# Screening of crystals of space group Amm2 for a target shear modulus

Which of 12 crystals of space group Amm2 has a shear modulus of 44.5 GPa, within 1.0 GPa? Candidates were calculated one at a time using LDA in CP2K 2026.2. Earlier calculations had given the following values of mean nearest-neighbour distance for the candidates.

| candidate | mean nearest-neighbour distance (Å) |
|---|---|
| Si5Ge3 | 2.3523 |
| Al2In2As3P | 2.4520 |
| Ca2CdSb | 3.0522 |
| Si5GeSn2 | 2.3968 |
| GaIn3SbAs3 | 2.5851 |
| AlGaIn2Sb3As | 2.5982 |
| Ca2InSb | 3.0522 |
| Ca2AlSb | 2.9475 |
| Cd4Te3Se | 2.7066 |
| Al4AsP3 | 2.3609 |
| Al4As3P | 2.3976 |
| In2IBr | 3.0623 |

The candidates were ordered using a trend found in earlier results for crystals of space group Amm2: those with a larger mean nearest-neighbour distance mostly had a lower shear modulus. Run one was done for AlGaIn2Sb3As and gave 27.8 GPa. Too low. The next candidate, Si5Ge3, had a smaller mean nearest-neighbour distance (2.3523 Å) and gave 44.0 GPa. The result met the target of 44.5 GPa within the tolerance, so this was the crystal being sought.